# Finding the biaxial strain in the (11-20) plane that gives Al4C3 (R-3m) its target band gap

We want the biaxial strain in the (11-20) plane at which the band gap of Al4C3 (R-3m) comes to 0.844 eV, give or take 0.020 eV. Calculations with PBEsol in VASP 6.6.1 should tell us. We can run the calculations at 0, +1.5, +3 and +4.5 % and at no other settings.

We start at 0 % and get 1.239 eV. Run one was already at the end of the range, and the value was too high. That leaves one direction to go, so the next run used +3 %. Result: 0.973 eV.

The straight line through the two most recent runs hits the target around +4.5 %. At +4.5 %, the nearest available setting, we get 0.841 eV. That is inside the tolerance, so the search stops here after three runs.

The runs described above are gathered in the following table, listed in the order they were run.

| strain (%) | band gap (eV) |
|---|---|
| 0 | 1.239 |
| 3 | 0.973 |
| 4.5 | 0.841 |